This search varies the thickness of a film with (0001) faces for AlGaO3 (R-3). The target is a mean nearest-neighbour distance of 1.871 Å, give or take 0.003 Å. The calculations use PBE in Quantum ESPRESSO 7.5. The runs are limited to 4.5, 8.9, 13.4 and 17.9 Å.

A run at 17.9 Å comes first. It gives 1.882 Å. The first run sat at the edge of the available settings. Its value came out too high. All remaining candidates lie on one side, and 8.9 Å is next. It yields 1.870 Å. This result meets the target. The search stops after two runs.